The biaxial strain in the (0001) plane is sought at which MgZnO2 (P-6m2) has a band gap of 2.13 eV within 0.02 eV. Each run is an r2SCAN+D3(BJ) calculation in GPAW. Before these calculations, each structure was relaxed with PBEsol. Settings other than -3, -2, -1 and 0 % are not available.

The search begins at 0 %, giving 1.80 eV.

The first run used an extreme setting and gave a value that is too low, which leaves settings on one side only. The next is -2 %, giving 2.00 eV.

By a straight line through the last two results, the target lies at about -3.3 %. Run at the nearest setting, -3 %: 2.12 eV.

With 2.12 eV at -3 %, the target is reached after three runs.